**Setting the uniaxial stress of SiGe3O8 (P2/m) through the choice of strain along [001] under uniaxial stress**

Task: find the strain along [001] under uniaxial stress at which SiGe3O8 (P2/m) has a uniaxial stress of -1.53 GPa ± 0.30 GPa, using PBE in VASP. Calculations are limited to the settings -1.6, -0.8, +0.8 and +1.6 %.

At +0.8 %, the first result is 1.58 GPa.

So far the result is too high, and more stretching needs more tensile stress. The search therefore moves to -0.8 % and obtains -1.60 GPa.

That meets the target -1.53 GPa within the tolerance. Search complete after two runs.

Exactly -1.53 GPa would require about -0.765 %, by interpolation between the runs.